The aim is to find the strain along [110] under uniaxial stress at which NaLaTi2O6 (P4/mmm) has a uniaxial stress of 4.480 GPa, within 0.400 GPa. The uniaxial stress is calculated with r2SCAN in VASP. Only the settings -1.6, -0.8, +0.8 and +1.6 % are accessible to the calculations.

The search starts at +0.8 %, which gives 2.131 GPa.

So far the result is too low. It is known that more stretching needs more tensile stress. The next setting is therefore +1.6 %, and it yields 4.224 GPa. This meets the target of 4.480 GPa within the tolerance, and the search is complete after two runs.